Using r2SCAN in VASP 6.6.1, we search for the share of Ag replaced by Na that brings the lattice parameter a of Ag2F (CdI2 type) to 2.9942 Å, accepting any result within 0.0020 Å. The setup allows runs at 0, 5.56, 12.5 and 25 % only, and nothing in between.

A first run at 5.56 % yields 3.0076 Å. This is too high. A single run says nothing about which way the value moves, so we tried 12.5 % as well and got 3.0199 Å. The direction was wrong. On the other side, at 0 %, the result is 2.9945 Å. This lies close enough to the target value of 2.9942 Å, so no further runs are needed.

The runs described so far are summarised below, in the order in which we made them.

| share replaced (%) | a (Å) |
|---|---|
| 5.56 | 3.0076 |
| 12.5 | 3.0199 |
| 0 | 2.9945 |